This search covers 8 crystals with the zinc-blende structure. The goal is an elastic constant C11 of 90 GPa, within 2 GPa. Candidates are calculated one at a time with PW91 in GPAW. Earlier calculations give the mean nearest-neighbour distance of every candidate. These values are listed below.

```
candidate,mean nearest-neighbour distance (Å)
AlP,2.38
GaSb,2.69
InAs,2.67
InP,2.57
ZnTe,2.67
InSb,2.86
GaAs,2.49
InN,2.18
```

Earlier data on crystals with the zinc-blende structure help here. In these, the elastic constant C11 is mostly lower where the mean nearest-neighbour distance is larger. This tells us which candidate to try.

We start with GaAs. The result is 100 GPa.

We are above the target. Next is InAs, with a larger mean nearest-neighbour distance of 2.67 Å. Its result is 72 GPa.

A straight line through the last two results puts the target at a mean nearest-neighbour distance of about 2.55 Å. Of the remaining candidates, InP comes nearest, with 2.57 Å. It gives 89 GPa.

The result is close enough to the target. This crystal is the answer.